**Which of the crystals that contain silicon has the wanted minimum direct gap**

PBE calculations in VASP are run one candidate at a time to find which of 14 crystals that contain silicon has a minimum direct gap of 0.8 eV, within 0.1 eV.

From earlier calculations, the mean nearest-neighbour distance is known for every candidate:

```
candidate          mean nearest-neighbour distance (Å)
SiGe2 (C2/m)                                     2.407
Si2CN4 (Aea2)                                    1.500
Y2SiO5 (Cmcm)                                    1.916
Zn2SiO4 (I4/mmm)                                 1.822
MgIn2SiO6 (P-6m2)                                1.925
TiSi3O8 (Immm)                                   1.798
SiGe3N4O2 (P1)                                   1.746
Mg3ZnSi2O8 (R-3m)                                1.797
SiPbC2 (P-4m2)                                   2.025
ZrSi2GeO8 (I-4)                                  1.727
Si2Sn (C2/m)                                     2.443
ZrHf2SiS8 (Cm)                                   2.371
SiGe3Sn2N8 (C2/m)                                1.975
SiPN3 (Amm2)                                     1.671
```

For crystals that contain silicon, earlier results indicate that the minimum direct gap is mostly smaller where the mean nearest-neighbour distance is larger, which informs the choice of candidate.

ZrHf2SiS8 is the first candidate. Its minimum direct gap is 1.2 eV. Too high. Next comes Si2Sn, whose mean nearest-neighbour distance is larger at 2.443 Å, and it gives 0.6 eV. Drawing a straight line through the last two results points to a mean nearest-neighbour distance of about 2.419 Å. SiGe2, with 2.407 Å, is nearest among those left and gives 0.8 eV. That value lies within the tolerance, and the search among crystals ends here after three runs.